### TiSiC2 (P6_3mc): finding the strain along [11-20] under uniaxial stress that gives the wanted uniaxial stress

At which strain along [11-20] under uniaxial stress does the uniaxial stress of TiSiC2 (P6_3mc) come to -2.6 GPa, within 0.4 GPa? We run PBEsol calculations in GPAW 26.7.0 to find out. We restrict the search to -1.5, -0.75, +0.75 and +1.5 %, since the setup allows runs at these settings only.

The first result is -4.7 GPa, at -1.5 %. The last run leaves the value too low. It is known that more stretching needs more tensile stress. Accordingly, the next run takes -0.75 %, giving -2.4 GPa.

The result matches -2.6 GPa within the tolerance, and the search stops after two runs. By interpolation, the setting for exactly -2.6 GPa is about -0.815 %.